Which biaxial strain in the (111) plane gives AgCl (rock salt) the band gap we want

Using PBE+D3(BJ) in SIESTA, we look for the biaxial strain in the (111) plane at which AgCl (rock salt) reaches a band gap of 1.098 eV, allowing 0.006 eV either way. Runs can only be done at the following settings: -3, -2, -1 and 0 %.

The first run, at 0 %, gives 1.140 eV. The first run already used the setting at one end of the range, and the result came out too high. That leaves only the settings on one side, so the next run uses -1 %, which gives 1.112 eV.

That moved in the right direction, just not far enough. The next run is at -2 %, with a result of 1.082 eV. So the target of 1.098 eV is bracketed by two neighbouring settings, -2 % and -1 %, without either being close enough. The closest result is 1.112 eV, for -1 %. A linear estimate between the two puts the crossing at about -1.5 %.